## Biaxial strain in its plane and the mean nearest-neighbour distance of TaS2 (single layer)

Calculations with PET-OMAD-S in UPET are used to locate the biaxial strain in its plane at which the mean nearest-neighbour distance of TaS2 (single layer) equals 2.444 Å to within 0.002 Å. Runs are available only at -2.4, -1.2, 0, +1.2 and +2.4 %.

We begin at +1.2 % and obtain 2.469 Å.

The result so far is too high. Since stretching a crystal usually moves its atoms apart, the next run uses 0 %, which gives 2.460 Å.

From the last two runs, a straight line places the target at roughly -2.1 %, so the nearest available setting, -2.4 %, is run next and gives 2.444 Å.

This meets the target of 2.444 Å within the allowed deviation. No further runs are needed.